Out of 13 sheets that contain tungsten, I want one whose effective hole mass comes to 1.277 mₑ within 0.040 mₑ. The calculations use r2SCAN+D3(BJ) in GPAW, and I do them for one candidate at a time. The table below lists the minimum direct gap of each candidate from earlier calculations.

```
candidate          form  minimum direct gap (eV)
WMoTe2S2       3 layers                    1.311
W3SeS5         2 layers                    1.611
WMoSe4         2 layers                    1.524
WS2            2 layers                    1.914
WMoTeSe3       2 layers                    1.346
W2TeSe2S   single layer                    1.583
WTeSe          3 layers                    0.820
W2Se3S     single layer                    1.746
WSeS       single layer                    1.846
W3MoS8         2 layers                    1.833
WMo3S8         2 layers                    1.753
W3MoTeS7       2 layers                    1.287
W4Se7S     single layer                    1.708
```

Earlier results for sheets that contain tungsten show that those with a larger minimum direct gap mostly have a smaller effective hole mass. This relation guides the choice among the candidates.

I began with W3SeS5. Its effective hole mass comes out as 1.041 mₑ. Since the result is below the target, I picked a crystal with a smaller minimum direct gap: WMoSe4, at 1.524 eV. It gives 1.291 mₑ. That matches the target of 1.277 mₑ, and the search ends after two runs.